My aim in this section is to find the strain along [0001] under uniaxial stress at which Ta2N (P-31m) attains a mean nearest-neighbour distance of 2.165 Å, to within 0.001 Å. The calculations were done with PBE, using VASP. Calculations are available only at the following settings: -1.2, 0, +1.2 and +2.4 %.

I started the search at 0 %, where the value comes out as 2.157 Å.

It is known that stretching a crystal usually moves its atoms apart. With the current value too low, this points me towards +2.4 %, where the result is 2.165 Å.

The search ends at +2.4 % with 2.165 Å, within tolerance of the target, after two runs.